Change in volume per atom of GaCo (CsCl type) as a function of pressure

We search for the pressure that brings the change in volume per atom of GaCo (CsCl type) to -2.469 %. The tolerance is 0.300 %. All runs use HSE06 in the unnamed plane-wave code. Calculations can be done for 5, 10, 15 and 20 GPa and for no other setting.

The first run, at 20 GPa, gives -7.821 %. The first run sat at the edge of the available settings. Its value came out too low. All remaining candidates lie on one side, and 15 GPa is next. It yields -6.169 %. Drawing a straight line through the last two results gives about 3.8 GPa. The nearest setting we can use is 5 GPa. There the value is -2.307 %. The result lies within the tolerance. No further runs are needed.